Setting the biaxial strain in the (0001) plane to match a wanted product of resistivity and mean free path for Ca2N (R-3m)

At what biaxial strain in the (0001) plane does Ca2N (R-3m) reach a product of resistivity and mean free path of 32.60 ×10⁻¹⁶ Ω m², to within 0.02 ×10⁻¹⁶ Ω m²? To find out, we run revPBE calculations in SIESTA at several settings. Only the following settings are available for runs: -1.5, -0.75, 0, +0.75 and +1.5 %.

To begin, we calculate at 0 %. The result is 32.53 ×10⁻¹⁶ Ω m². That is too low, and one run does not tell us which way to go, so we try -1.5 % next. It gives 32.11 ×10⁻¹⁶ Ω m².

The step took us in the wrong direction, so the next run is at +0.75 %, on the opposite side. The result is 32.59 ×10⁻¹⁶ Ω m². This is within the tolerance of the target, so the search stops here.